At which pressure does the lattice parameter a of ZrSi2GeO8 (C2/m) come to 8.736 Å, to within 0.005 Å? This question is addressed through MS2 calculations carried out in VASP. Only the settings 0, 2, 4, 6 and 8 GPa are open to calculation in the present work.

The initial run was made at 4 GPa and produced 8.745 Å.

The value obtained so far is too high. Since pressure usually shortens the lattice parameters, the next run was made at 6 GPa, which gives 8.720 Å. Although the target of 8.736 Å lies between the results of the neighbouring settings 4 GPa and 6 GPa, neither result is within the tolerance, and the search concludes here. The closest is 4 GPa, with 8.745 Å. A linear estimate between the two results puts the target near 4.7 GPa.